This search looked for the strain along [100] under uniaxial stress at which In3AsP2 (Imm2) had a band gap of 0.64 eV, within 0.02 eV. All runs used HSE06 in VASP. All structures used here had first been relaxed with PBE. Calculations were possible only at 0, +1.5, +3 and +4.5 %, so the search was restricted to these settings.

Starting at +4.5 %, the calculation returned 0.55 eV. The first result, obtained at the end of the available range, was too low. Only one direction was left to search, and +1.5 % was tried next. It gave 0.75 eV. A linear estimate from the last two runs put the target at about +3.2 %, so we ran at +3 %, the closest setting available. It gave 0.64 eV. This met the requirement, and no further runs were made.